The task is to find, among 11 crystals that contain sodium, one whose electronic permittivity is 4.78 to within 0.10. Each candidate is calculated separately with r2SCAN+D3(BJ)-ATM in the unnamed plane-wave code.

From earlier calculations we know the band gap of each candidate. These values are collected below.

<table>
<tr><th>candidate</th><th>band gap (eV)</th></tr>
<tr><td>NaLuSeS (I4_1md)</td><td>2.3</td></tr>
<tr><td>NaMgF3 (cubic perovskite)</td><td>7.1</td></tr>
<tr><td>NaLiH2 (P4/mmm)</td><td>4.3</td></tr>
<tr><td>NaH (rock salt)</td><td>4.4</td></tr>
<tr><td>NaNbO3 (R3m)</td><td>2.8</td></tr>
<tr><td>KNaNb2O6 (R3m)</td><td>2.7</td></tr>
<tr><td>NaI (rock salt)</td><td>4.5</td></tr>
<tr><td>NaYO2 (R-3m)</td><td>5.2</td></tr>
<tr><td>Na3LiH4 (Pm-3m)</td><td>4.1</td></tr>
<tr><td>NaCl (rock salt)</td><td>6.1</td></tr>
<tr><td>NaF (rock salt)</td><td>7.4</td></tr>
</table>

The choice is guided by earlier results for crystals that contain sodium, in which a larger band gap mostly comes with a lower electronic permittivity.

We begin with NaH. Its electronic permittivity comes out as 2.89. This is too low, so the next candidate should have a smaller band gap: NaLuSeS, with 2.3 eV. It gives 5.61. From a straight line through the two latest results, we expect the target near a band gap of 2.9 eV. The nearest remaining candidate is NaNbO3, with 2.8 eV, which gives 4.76. No further crystals need to be checked, since this one is within the tolerance of the target.